Which of 11 crystals of space group Amm2 that contain phosphorus has a minimum optical phonon frequency of 168 cm⁻¹, to within 2 cm⁻¹? I answer it with PBEsol in VASP, one candidate after another. For each candidate, the mean atomic mass is already known. The table gives it.

```
candidate  mean atomic mass (u)
Al8As5P3                   42.7
ZrPN3                      32.8
In4As3P                    89.4
Ga4PN3                     44.0
Ag5PS4Cl2                  64.1
Ga4AsP3                    55.8
Al4AsP3                    34.5
HfPN3                      50.3
K5PS4Cl2                   35.5
B4AsP3                     26.4
AlGa2InP4                  50.6
```

Earlier results for crystals of space group Amm2 that contain phosphorus show that those with a higher mean atomic mass mostly have a lower minimum optical phonon frequency, and I use that to guide the choice.

First comes Ga4PN3. Its minimum optical phonon frequency is 92 cm⁻¹. Too low, so I move to a lower mean atomic mass. B4AsP3 has 26.4 u and comes out at 169 cm⁻¹. This meets the target 168 cm⁻¹ within the tolerance, and the search ends with this crystal.